The biaxial strain in the (001) plane is varied until the density of Si4GeSnN8 (Pm) comes to 4.07 g/cm³, within 0.01 g/cm³. The runs use GFN1-xTB in tblite 0.8.0. A run can be set up at -1.5, 0, +1.5 and +3 %, but not at any other setting.

The first run, at 0 %, gives 4.23 g/cm³. The current result is too high, and stretching a crystal usually lowers its density. The search therefore continues with +1.5 %, which gives 4.15 g/cm³. A linear estimate from the last two runs points to about +3.0 %. The closest setting on offer is +3 %. It gives 4.08 g/cm³. That lies within the tolerance around the target of 4.07 g/cm³. The search stops here.

The table below lists every run described above, in the order in which it was made.

```
strain (%)  density (g/cm³)
0                      4.23
1.5                    4.15
3                      4.08
```